### The pressure that gives RbC8 (Fddd) a chosen density

The density of RbC8 (Fddd) should come to 2.630 g/cm³, within 0.030 g/cm³. The pressure that achieves this is sought with SevenNet-0 in SevenNet 0.13.0. Runs are possible only at 0, 4, 8 and 16 GPa.

At 16 GPa, the first result is 3.030 g/cm³. So far the result is too high, and pressure raises the density. That points to 8 GPa, which gives 2.778 g/cm³. Drawing a straight line through the last two results puts the target at about 3.3 GPa. The run at 4 GPa, the nearest setting, gives 2.636 g/cm³. This lies within the tolerance. Done in three runs.

Every run mentioned so far is collected in the following table, first to last.

| pressure (GPa) | density (g/cm³) |
|---|---|
| 16 | 3.030 |
| 8 | 2.778 |
| 4 | 2.636 |